Target: an ionisation energy of 4.5 eV within 0.1 eV, among 11 films with (001) faces. Each candidate was calculated individually with WC using GPAW. Structural relaxation was carried out beforehand with r2SCAN.

The table below lists the band gap of each candidate as known from earlier calculations.

| candidate | crystal structure | film | band gap (eV) |
|---|---|---|---|
| BeO(001) | P4_2/mnm | 8.1 Å | 6.0 |
| InAs(001) | Pa-3 | 11.1 Å | 0.4 |
| PbS(001) | rock salt | 6.0 Å | 1.7 |
| PbSe(001) | rock salt | 9.2 Å | 0.8 |
| GeO2(001) | P4_12_12 | 18.0 Å | 2.2 |
| ZrTiO4(001) | C2/m | 21.7 Å | 2.4 |
| MgGeO3(001) | Pnma | 7.4 Å | 1.9 |
| TiO2(001) | Pnma | 9.0 Å | 2.4 |
| YAsO4(001) | I4_1/a | 11.1 Å | 3.9 |
| Li4HN(001) | I4_1/a | 9.8 Å | 1.0 |
| CsReO4(001) | I4_1/amd | 14.7 Å | 4.2 |

Among films with (001) faces, a larger band gap has mostly gone with a higher ionisation energy in earlier results, and the selection was made accordingly. First, CsReO4(001) was calculated. The result is 7.4 eV. The result is too high. The next candidate, Li4HN(001), has a smaller band gap (1.0 eV) and gives 2.4 eV. A straight line through the last two results puts the target at a band gap of about 2.3 eV. Of the remaining candidates, GeO2(001) (2.2 eV) comes nearest and gives 8.0 eV. From a straight line through the previous two results, the target corresponds to a band gap of about 1.4 eV. PbS(001), at 1.7 eV, is nearest among those left. Its result is 4.5 eV. The result matches the target of 4.5 eV within the tolerance, so this is the crystal sought.